At which strain along [1-100] under uniaxial stress does the density of Zr3Cu4Ge2 (P-62m) come to 8.026 g/cm³, within 0.006 g/cm³? Calculations with PBEsol in GPAW are used to answer this. Calculations are available only at the following settings: -1, 0, +1 and +2 %.

At 0 %, the first run yields 8.006 g/cm³. As the result to date is too low, and because stretching a crystal usually lowers its density, the search moves to −1 %. This gives 8.037 g/cm³. Here the search finishes with no setting inside the tolerance. The results for −1 % and 0 %, which sit next to each other among the available settings, bracket the target of 8.026 g/cm³. The nearest result is that of −1 %, 8.037 g/cm³, and a linear estimate puts the target at about −0.6 %.